Here we search 11 sheets that contain selenium for one with a minimum direct gap of 0.399 eV, accepting a deviation of 0.020 eV. The calculations, made one candidate at a time, use rev-vdW-DF2 in VASP.

The following table gives the mean nearest-neighbour distance for every candidate. These values were obtained in earlier calculations.

```
candidate,form,mean nearest-neighbour distance (Å)
PtMoSnSe6,single layer,2.5251
BiSb3Te5Se,2 layers,2.9767
Ge2TeSe,3 layers,2.6343
Sb4Te3Se3,2 layers,2.9093
GaIn3Se3S,2 layers,2.5610
GaTlTeSe,2 layers,2.6893
Ti2Tl2AsPSe10,single layer,2.4391
Sb2Se3,2 layers,2.6856
Pt3Se4S2,2 layers,2.4549
BiSb3Te2Se4,3 layers,2.8773
W3TeSe2S3,2 layers,2.4845
```

It helps to know a trend seen in earlier results for sheets that contain selenium: a larger mean nearest-neighbour distance usually comes with a smaller minimum direct gap. We rely on this trend when picking candidates.

To begin with, we calculate Pt3Se4S2 and find a minimum direct gap of 0.586 eV. Because this is too high, the next run is for Ge2TeSe, a crystal with a larger mean nearest-neighbour distance (2.6343 Å). It yields 0.465 eV. A linear estimate from the last two results suggests a mean nearest-neighbour distance of roughly 2.7322 Å. Among those left, GaTlTeSe is the nearest, at 2.6893 Å. Its result is 0.577 eV. Here the rule of thumb fails: the result for GaTlTeSe is further from the target. The mean nearest-neighbour distance is a useful guide, but not a complete one. We are above the target, so we look for a larger mean nearest-neighbour distance. The choice falls on BiSb3Te2Se4, with 2.8773 Å, which gives 0.410 eV. This crystal therefore meets the target of 0.399 eV, and the search is complete. It took four runs.